Which of 12 crystals of space group Cmmm has a density of 6.63 g/cm³, within 0.20 g/cm³? We calculate the density one candidate at a time with PET-OMAD-S in UPET 0.3.1.

The table below gives the known mean atomic mass of every candidate.

| candidate | mean atomic mass (u) |
|---|---|
| TaAl2 | 78.30 |
| TiNbAl6 | 37.83 |
| ReWO6 | 58.26 |
| AlIn | 70.90 |
| ZrTi2GeO8 | 32.30 |
| Pb4TeSeS2 | 137.44 |
| RuMo3Si8 | 51.13 |
| Ta2O5 | 63.13 |
| AuPt3 | 195.55 |
| NbVS4 | 45.35 |
| NbAl6W | 54.83 |
| TeSe3 | 91.13 |

Earlier results for crystals of space group Cmmm show that those with a higher mean atomic mass mostly have a higher density, which guides our choice among them.

1. The first result, for NbAl6W, is 5.98 g/cm³.
2. Since the value falls short, we try Ta2O5, whose mean atomic mass is higher at 63.13 u. It gives 7.61 g/cm³.
3. The result is above the target. Next is ReWO6, with a lower mean atomic mass of 58.26 u, giving 6.55 g/cm³.

The calculation for ReWO6 gives 6.55 g/cm³ and meets the target, so the search ends after three runs.